Among crystals that contain aluminium, a crystal with a given shear modulus

Which of 11 crystals that contain aluminium has a shear modulus of 15.58 GPa, within 0.60 GPa? The shear modulus is calculated with WC in SIESTA for one candidate at a time. Listed below is the formation energy of each candidate, taken from earlier calculations.

| candidate | formation energy (eV/atom) |
|---|---|
| ZnAlPSe (R3m) | -0.590 |
| GaAlSb2 (P3m1) | -0.122 |
| ZnAlSbSe (R3m) | -0.335 |
| Al2SbAs (P3m1) | -0.272 |
| AlCuSn (Ima2) | -0.034 |
| Al2S3 (R-3c) | -1.191 |
| AlIn2SbAs2 (Imm2) | -0.223 |
| AlGaBi2 (P3m1) | 0.088 |
| Al3In (Cmmm) | 0.140 |
| MgAl3 (Cmmm) | 0.012 |
| Al3Ga (Cmmm) | 0.012 |

Earlier results for crystals that contain aluminium show that those with a higher formation energy mostly have a lower shear modulus, which guides the choice among these candidates.

For Al2S3, the first candidate, the result is 56.82 GPa.

Too high a result calls for a higher formation energy, and AlGaBi2, with 0.088 eV/atom, gives 21.49 GPa.

That is too high, so a crystal with a higher formation energy comes next: Al3In, whose formation energy is 0.140 eV/atom. It gives 15.48 GPa.

Since this is within the tolerance of the target value, this crystal is the one that was looked for, found after three runs.